This search looks for the pressure that gives TaNbS5 (Amm2) a volume per atom of 23.9 Å³, within 0.1 Å³. All runs use optB88-vdW in SIESTA 5.4.2. The available settings are 0, 1.5, 3 and 6 GPa. No others can be run.

The search starts at 1.5 GPa, which gives 24.4 Å³. Pressure lowers the volume per atom. The value so far is too high. So 6 GPa is tried next. It gives 23.1 Å³. The last two points on a straight line give about 3.2 GPa for the target. The run goes to 3 GPa, the nearest option, and gives 23.9 Å³. This is within the tolerance. The search ends here.